**Finding the biaxial strain in the (001) plane that gives Ni2Pt2SiGe3 (Pm) the wanted mean nearest-neighbour distance**

To find the biaxial strain in the (001) plane that brings the mean nearest-neighbour distance of Ni2Pt2SiGe3 (Pm) to 2.3895 Å, within a tolerance of 0.0010 Å, a sequence of PBE calculations was run with CP2K. Only the settings -3, -1.5, 0, +1.5 and +3 % are accessible to the calculations, which restricts the comparison to these points.

At -3 %, the initial calculation yields 2.3825 Å. The result so far was too low, and since stretching a crystal usually moves its atoms apart, the next run used -1.5 %, which gave 2.3889 Å. As this result falls within the tolerance around the target of 2.3895 Å, the search stopped at this point.